Goal: find the share of Ni replaced by Co at which Fe2Ni3Ru (P4/mmm) has a lattice parameter a of 2.604 Å, give or take 0.006 Å. Method: PET-OMat-S in UPET 0.3.1. Calculations were possible at 0, 16.7, 66.7, 83.3 and 100 %, and at no other settings.

Starting at 66.7 % gives 2.591 Å. Below target. To see which way to go, the next run is at 16.7 %, with 2.546 Å. A straight line through the last two runs reaches the target at about 81 %. The nearest available setting is 83.3 %, which gives 2.605 Å. That meets the target of 2.604 Å within the tolerance. The search is finished.

All runs described above are collected in the table below, in run order.

| share replaced (%) | a (Å) |
|---|---|
| 66.7 | 2.591 |
| 16.7 | 2.546 |
| 83.3 | 2.605 |